**A crystal with a chosen Sommerfeld coefficient among crystals that contain gallium**

Using PBEsol+DMFT in w2dynamics, the Sommerfeld coefficient was calculated for one candidate at a time, to find which of 14 crystals that contain gallium reaches 1.02 mJ/(K²·mol of atoms), within 0.10 mJ/(K²·mol of atoms). Structures were relaxed with r2SCAN first, and the properties were then calculated on those fixed structures with a different method. DMFT describes the paramagnet at 600 K. Earlier calculations give the following values of maximum instantaneous d-shell moment for the candidates.

```
candidate           max. instantaneous moment of a d shell (μB)
Ga3WMo2O12 (C2/m)                                           1.6
Li4AlGaRh2 (P-4m2)                                          1.1
VGa (P4/mmm)                                                1.8
TiGa3N4 (Pm-3m)                                             1.4
Nb2GaC (R-3m)                                               1.7
AlGaRu2 (P4/mmm)                                            1.4
Cr4GaIn (P4/nmm)                                            2.4
VGaS2 (R-3m)                                                1.9
Ga4NiIr3 (Im-3m)                                            1.0
NbGaO2 (R-3m)                                               1.5
ZnCr4Ga (P4/nmm)                                            2.3
GaNi5As (P4/mmm)                                            1.0
Zr6Ga2Ni (P-62m)                                            1.1
GaMo2C (R3m)                                                1.7
```

Earlier results for crystals that contain gallium show that those with a larger maximum instantaneous d-shell moment mostly have a larger Sommerfeld coefficient. This guides the choice of the next candidate. The search begins with GaMo2C, which gives 1.21 mJ/(K²·mol of atoms). The result lies above the target. We therefore moved to a smaller maximum instantaneous d-shell moment and tried Ga3WMo2O12 (1.6 μB), which gives 1.66 mJ/(K²·mol of atoms). With Ga3WMo2O12 the value went the wrong way, contrary to the rule of thumb. Clearly the maximum instantaneous d-shell moment does not decide everything, and the search goes on. Since the value is too high, the next candidate should have a smaller maximum instantaneous d-shell moment. That is TiGa3N4, at 1.4 μB, and it yields 0.99 mJ/(K²·mol of atoms). This crystal is the one we were looking for, so the search stops here.